Step by step: choosing the biaxial strain in the (001) plane for a wanted volume per atom in MgTi2O4 (spinel)

The task: find the biaxial strain in the (001) plane at which MgTi2O4 (spinel) has a volume per atom of 10.833 Å³, give or take 0.010 Å³. Calculations with r2SCAN, run in VASP, will answer it. Before you choose, check which settings are available. The calculations exist only for -1, 0, +1 and +2 %.

Our first try is at 0 %, and it gives 10.930 Å³. So far the value is too high. Since stretching a crystal usually gives it more volume, the next setting should lie on the side this points to, so we try −1 %. It gives 10.834 Å³. This result is close enough to the target of 10.833 Å³, and the search stops here after two runs.